We determine at what biaxial strain in the (001) plane the strain normal to the plane of Si3N4 (I-43d) comes to 2.1 % within a tolerance of 0.2 %. The calculations are carried out with LDA in SIESTA 5.4.2. Only the settings -2, -1, +1 and +2 % are admissible in the runs, which means that the search proceeds over these values alone.

Starting at +1 %, we obtain −1.1 %.
As the current result is too low and a crystal that is stretched in a plane usually gets thinner across it, the search continues on the side this indicates, with −2 %. That run gives 2.2 %.
Since this falls inside the tolerance, the search ends, after two runs in total.